This part of the report searches for the biaxial strain in the (001) plane that gives C (diamond) a mean nearest-neighbour distance of 1.5311 Å, within 0.0007 Å, based on calculations with PBE+D4 in the unnamed plane-wave code. Only the settings -1.5, -1, -0.5 and 0 % were available for the runs.

The search begins at −0.5 %, where the result is 1.5358 Å. It is known that stretching a crystal usually moves its atoms apart. As the current value was too high, this pointed towards −1.5 %, and that run returned 1.5269 Å. A linear estimate from the last two runs puts the target near −1.03 %, so I chose the nearest available setting, −1 %, where the result is 1.5313 Å. That is within the tolerance, so this run concluded the search.